### A search over the pressure for a desired lattice parameter c in GaN (wurtzite)

The question considered here is which pressure brings the lattice parameter c of GaN (wurtzite) to 5.184 Å, to within 0.004 Å. It is answered by calculations in UPET 0.3.1 with PET-OMat-S. Runs were possible at 0, 2.5, 5 and 7.5 GPa only, and the discussion below is confined to these settings.

As a starting point, the calculation at 0 GPa gives 5.241 Å. At 2.5 GPa, the calculation gives 5.216 Å. This setting was selected because the preceding value was too high and because pressure usually shortens the lattice parameters. Drawing a straight line through the two most recent results, the target would be met at approximately 5.7 GPa. The calculation is therefore made at 5 GPa, the nearest available setting, and gives 5.192 Å. The value moved towards the target but did not reach it. A calculation further along, at 7.5 GPa, gives 5.170 Å. A linear interpolation between the results for 5 GPa and 7.5 GPa suggests that the target of 5.184 Å would be reached at approximately 5.9 GPa. These two settings are neighbours, however, and neither yields a result within the tolerance, so the search ends without a match. The closer of them is 5 GPa, with 5.192 Å.